At what biaxial strain in the (0001) plane does the maximum zone-centre phonon frequency without LO shift of K2NaCl3 (P-3m1) reach 189.3 cm⁻¹, to within 0.6 cm⁻¹? This question is addressed here by calculations with PBE in VASP. The set of settings at which calculations were possible is limited to -2.4, -1.2, 0, +1.2 and +2.4 %.

A first run is made at 0 %, giving 194.8 cm⁻¹. As the value is too high and the direction of change is not yet known, a further calculation is performed at +1.2 %. It gives 189.1 cm⁻¹. This value meets the target of 189.3 cm⁻¹ within the tolerance, so no further runs are required. The runs, when interpolated, suggest that the value would equal 189.3 cm⁻¹ exactly at about +1.16 %.